The change in volume per atom of Te2C (P4_2/mnm) is to be brought to -15.868 %, with a tolerance of 0.600 %, by varying the pressure. All values are obtained from HSE06+D3 calculations in VASP. Calculations can be carried out at the following settings only: 0.5, 1, 1.5 and 2 GPa.

First, the calculation is carried out at 1.5 GPa. The result is -19.870 %. This is too low, and from a single run the direction of the next step cannot be known. A second run is therefore made at 1 GPa, giving -15.867 %. At 1 GPa, a value of -15.867 % is found, which meets the target. The search is therefore complete.